## Looking through crystals that contain boron for a suitable bulk modulus

The question here is which of 9 crystals that contain boron has a bulk modulus of 128.9 GPa, within 7.0 GPa. The bulk modulus is calculated one candidate at a time with PBEsol in VASP 6.6.1.

The table below lists the formation energy of each candidate, taken from earlier calculations.

| candidate | structure | formation energy (eV/atom) |
|---|---|---|
| InB3P4 | P-4m2 | -0.123 |
| In3BP4 | P-43m | -0.060 |
| In2B3N5 | Imm2 | -0.364 |
| B4PN3 | P-43m | -0.665 |
| Al2GaBN4 | I-42m | -1.112 |
| HfNbB2 | R-3m | -0.566 |
| Al2GaBN4 | I-4 | -1.091 |
| B3SbAs2 | I-4m2 | 0.159 |
| AlB3N4 | Amm2 | -1.108 |

Earlier results for crystals that contain boron show that those with a higher formation energy mostly have a lower value of the bulk modulus. This was used to guide the choice of candidates.

Starting with AlB3N4, the bulk modulus comes out as 307.6 GPa. Since the result is above the target, a crystal with a higher formation energy is chosen next. This is In3BP4, whose formation energy is -0.060 eV/atom, and it gives 82.1 GPa. A straight line through the two latest results points to a formation energy near -0.278 eV/atom. The remaining candidate closest to this is In2B3N5 (-0.364 eV/atom). The calculation yields 242.9 GPa. The last two results give a straight line. The target lies at a formation energy of about -0.148 eV/atom. Of the candidates left, InB3P4 is closest (-0.123 eV/atom). It gives 130.0 GPa. This result is close enough to the target of 128.9 GPa, so the search ends with this crystal after four runs.